We look for the biaxial strain in the (001) plane that brings the mean nearest-neighbour distance of Mg3CdSe2S2 (Cmm2) to 2.502 Å, allowing a deviation of 0.001 Å. The runs are PET-OMAD-S calculations carried out in UPET 0.3.1. Calculations are available only at -0.75, 0, +0.75 and +1.5 %, so the answer has to be chosen from among these settings.

The first run, at 0 %, gives 2.495 Å. We know that stretching a crystal usually moves its atoms apart. With the value so far too low, this tells us to continue with +1.5 %, and that run yields 2.502 Å. The result agrees with 2.502 Å to within the tolerance, and no further runs are needed.